Searching among crystals of space group Pnma for a target band gap

Calculations with PBE0@PBE in GPAW are used to identify which of 11 crystals of space group Pnma has a band gap of 6.2 eV, to within 0.2 eV. They are done one candidate at a time. The calculations use structures that had previously been relaxed with r2SCAN. The table below lists the candidates together with their mean atomic mass, which is already known.

```
candidate  mean atomic mass (u)
BiSI                      122.6
CdSnO3                     55.8
CaF2                       26.0
BaH2                       46.4
BaCl2                      69.4
NaZnF3                     29.1
GaPO4                      27.4
TlAgSe                    130.4
MgH2                        8.8
BaBr2                      99.0
SrZrO3                     45.4
```

Earlier results for crystals of space group Pnma show that those with a higher mean atomic mass mostly have a smaller band gap. This guides the choice of the next candidate. The first candidate is TlAgSe, and its band gap comes out as 1.8 eV. This is too low, so a crystal with a lower mean atomic mass is chosen next: BaCl2, with a mean atomic mass of 69.4 u. It gives 7.1 eV. Too high. We move to a higher mean atomic mass and take BaBr2, whose mean atomic mass is 99.0 u. The result is 6.2 eV. This agrees with the target of 6.2 eV within the tolerance, which identifies the crystal sought after three runs.